Searching films that contain titanium for a crystal with a chosen density of states near the Fermi level

This search aims to find which of 13 films that contain titanium reaches a density of states near the Fermi level of 0.527 states/eV per atom, to within 0.030 states/eV per atom. The calculations use PBEsol in GPAW 26.7.0, one crystal after another. Earlier calculations already provide the mean nearest-neighbour distance of each candidate, listed in the table below.

```
candidate       crystal structure    film  mean nearest-neighbour distance (Å)
TiW4(110)                    C2/m   8.4 Å                                2.580
TiNbCu2(001)                 P2/m   8.8 Å                                2.636
Zr2TiN3(001)                 Immm  18.9 Å                                2.163
Hf4TiC5(100)                 C2/m  18.6 Å                                2.198
HfTiNb2C4(010)               C2/m   6.3 Å                                2.087
TiCuRu2(110)               P4/mmm   6.5 Å                                2.523
TiTaSi4(001)                 P2/c   8.3 Å                                2.509
TiNbGe2(100)                 Cmmm   3.6 Å                                2.586
TiAl6Ni(010)                 C2/m   7.8 Å                                2.574
HfTiN2(110)                P4/mmm  10.9 Å                                2.139
TiNbRu2(110)              Heusler   4.4 Å                                2.535
TiGe2(001)                   Fddd  10.9 Å                                2.613
TiTaAl6(010)                 C2/m   9.5 Å                                2.690
```

The choice is guided by a trend seen in earlier results for films that contain titanium: those with a larger mean nearest-neighbour distance mostly have a higher density of states near the Fermi level as well.

The calculation begins with Hf4TiC5(100) and returns 0.300 states/eV per atom. Since the value is below the target, the search moves to a crystal with a larger mean nearest-neighbour distance, namely TiTaSi4(001) (2.509 Å), which gives 0.534 states/eV per atom. With that, the target of 0.527 states/eV per atom is met within the tolerance, and the search has found its crystal after two runs.